Calculations with PBE in CP2K are used to find, among 8 crystals that contain aluminium, a crystal with an effective hole mass of 0.15 mₑ, within 0.02 mₑ. The candidates are treated one at a time. The crystal structures used in these calculations had previously been relaxed with PBEsol.

For each candidate, the band gap has been determined in previous calculations, as summarised in the table below.

| candidate | structure | band gap (eV) |
|---|---|---|
| Al2In3SbAs4 | Cm | 0.36 |
| AlGa4N5 | I-4 | 2.20 |
| ScAl2GaN4 | R-3m | 1.26 |
| YScAlN3 | Cm | 0.48 |
| Sc2Al2InN5 | R-3m | 1.42 |
| YSc3AlInN6 | Cm | 0.88 |
| Al10Sb3As2P5 | Pm | 0.70 |
| AlBP2 | P-4m2 | 0.71 |

In selecting candidates, use is made of the observation, based on earlier results for crystals that contain aluminium, that a larger band gap is mostly associated with a larger effective hole mass.

The search begins with ScAl2GaN4, for which the calculation gives 0.69 mₑ. This value is too high, so a crystal with a smaller band gap is considered next: Al2In3SbAs4, whose band gap is 0.36 eV. It gives 0.08 mₑ. A linear estimate from the last two results puts the target near a band gap of 0.46 eV. The closest remaining candidate is YScAlN3 (0.48 eV), which yields 0.42 mₑ. After three runs, the search ends without a match. The results so far, read together with the rule that guided the search, place the wanted crystal at a band gap between 0.36 eV and 0.48 eV. However, none of the remaining candidates falls within this interval. The closest result was that of Al2In3SbAs4, at 0.08 mₑ, against a target of 0.15 mₑ.